The task: find which of 13 crystals of space group Pm that contain nitrogen reaches a band gap of 1.2 eV, within 0.1 eV, calculating one candidate at a time with PBE in SIESTA. These calculations use structures previously relaxed with PBEsol. Known values of mean atomic mass for the candidates:

| candidate | mean atomic mass (u) |
|---|---|
| AlGa2BAs2N2 | 44.39 |
| HfSi4PbN8 | 43.58 |
| TaNb2V3N6 | 50.30 |
| YAl2GaN4 | 33.58 |
| SiGePbN4 | 51.99 |
| ZrSi5N8 | 24.55 |
| Si3Ge3N8 | 29.59 |
| Ga2In2SbN3 | 66.61 |
| ZrSiGeN4 | 35.42 |
| HfSiGeN4 | 47.89 |
| V3Ga3N8 | 33.86 |
| TiSiGeN4 | 29.23 |
| Ta3Nb5N8 | 69.96 |

Among crystals of space group Pm that contain nitrogen, a higher mean atomic mass mostly goes with lower values of band gap, according to earlier results. The search uses this. For TaNb2V3N6, the first candidate, the band gap is 0.0 eV. Too low. Moving to a lower mean atomic mass, the next candidate is ZrSiGeN4 (35.42 u), which yields 2.1 eV. Through the last two results, a straight line meets the target near a mean atomic mass of 41.80 u. HfSi4PbN8, with 43.58 u, is closest of those left and gives 1.2 eV. Being close enough to 1.2 eV, this crystal ends the search.